This search finds the pressure for which NiPt3Si3Ge (Pm) reaches a density of 11.65 g/cm³, with a tolerance of 0.05 g/cm³. Runs use SevenNet-l3i5 in SevenNet. Runs are possible only at 0, 4, 8 and 16 GPa.

Starting at 0 GPa gives 11.10 g/cm³. Pressure raises the density. As the value is too low, 8 GPa is the next setting to try. It gives 11.65 g/cm³. The target is met within the tolerance, which ends the search.